At which biaxial strain in the (001) plane does the minimum direct gap of CaCO3 (Pnma) reach 4.780 eV, within 0.004 eV? To answer this, calculations with PBE in VASP are run at several settings. The calculations, however, can only be carried out at 0, +0.8, +1.6 and +2.4 %, and at no other settings.

Starting at 0 %, we obtain 4.715 eV. With the first setting at the end of the range giving a value that is too low, there is only one direction left in which to look. The search therefore continues with +1.6 %, which yields 4.778 eV. This meets the target of 4.780 eV within the tolerance, and so the search is finished.